The search covers 8 films with (001) faces that contain iodine and seeks an electron affinity of 1.8 eV, within 0.1 eV, using PBEsol in GPAW 26.7.0 for one candidate after another. Each candidate already has a calculated mean nearest-neighbour distance from earlier work, listed here:

| candidate | crystal structure | film | mean nearest-neighbour distance (Å) |
|---|---|---|---|
| Li3Ag2I5(001) | – | 15 Å, Ag at the surface | 2.9304 |
| In3Au2I5(001) | – | 12 Å, Au at the surface | 2.9013 |
| KI(001) | rock salt | 17.5 Å | 3.4797 |
| CsI3(001) | Pnma | 10.1 Å | 3.1211 |
| Li3Cu2I5(001) | – | 15 Å, Cu at the surface | 2.7621 |
| Ba2ICl3(001) | – | 9 Å, I at the surface | 3.0689 |
| BaI2(001) | Pnma | 5.3 Å | 3.4247 |
| Cs2KI3(001) | – | 10 Å, Cs at the surface | 3.5022 |

For films with (001) faces that contain iodine, earlier results link a larger mean nearest-neighbour distance to a smaller electron affinity in most cases. The choice of the next candidate follows this trend.

1. A calculation for Li3Ag2I5(001), the first candidate, gives an electron affinity of 4.2 eV.
2. The result exceeds the target. The search moves to a larger mean nearest-neighbour distance and takes KI(001) (3.4797 Å), which gives 1.8 eV.

This crystal meets the target of 1.8 eV, so no further candidate follows.